Finding the biaxial strain in the (11-20) plane that gives LiHF2 (R-3m) a target mean nearest-neighbour distance

For LiHF2 (R-3m), I searched for the biaxial strain in the (11-20) plane that brings the mean nearest-neighbour distance to 1.3682 Å ± 0.0009 Å. All runs used PBEsol in Quantum ESPRESSO. Calculations can be carried out at 0, +1.5, +3 and +4.5 % and at no other setting.

The first run, at +4.5 %, gave 1.3797 Å. The last value was too high. Because stretching a crystal usually moves its atoms apart, I chose +3 % for the next run, and it gave 1.3738 Å. A straight line through the last two runs reaches the target at about +1.6 %. The nearest available setting is +1.5 %, which gave 1.3678 Å. The result lies within the tolerance of the target, so no further runs are needed.